At which number of layers does the electron affinity of SnO (P4/nmm) reach 3.770 eV, within 0.050 eV? We answer this with calculations using PBE+D3(BJ) in Quantum ESPRESSO. Only a fixed set of settings is available. These are 1, 2, 3 and 4 layers.

At 4 layers, the first run gives 3.933 eV.

The first run was made at an extreme setting. Its result was too high. That leaves only the settings on one side. The next choice is 3 layers, which gives 3.801 eV.

This value is close enough to the target. No further runs are needed.